Using PBEsol in VASP 6.6.1, we calculate the net spin moment per atom of 12 crystals that contain samarium one after the other until one reaches 0.88 μB within 0.09 μB. The following table gives, for every candidate, the volume per atom known from earlier calculations.

```
candidate         structure  volume per atom (Å³)
SmRuSi               P4/nmm                19.661
SmNiO3     cubic perovskite                10.371
SmSbTe               P4/nmm                28.318
LaSm                 P4/mmm                33.142
SmAgO3     cubic perovskite                12.745
SmCo2Ge2             I4/mmm                15.868
SmCuSn               P6_3mc                22.432
SmY                  P4/mmm                31.893
SmAuO3     cubic perovskite                13.345
RbSmTe2                R-3m                37.989
SmIn2FeNi             I-4m2                20.351
SmCuO3     cubic perovskite                10.714
```

For crystals that contain samarium, previous results indicate that volume per atom and net spin moment per atom mostly rise together, so that a larger volume per atom points to a larger net spin moment per atom. This serves as a guide in the search.

The first candidate is SmAuO3, and its net spin moment per atom comes out as 1.09 μB.

The value lies above the target. We therefore choose SmCuO3, with a smaller volume per atom of 10.714 Å³, and obtain 0.98 μB.

Too high a value calls for a smaller volume per atom. With 10.371 Å³, SmNiO3 fits, and its calculation yields 0.94 μB.

This is the crystal the search looks for, and the search ends after three runs.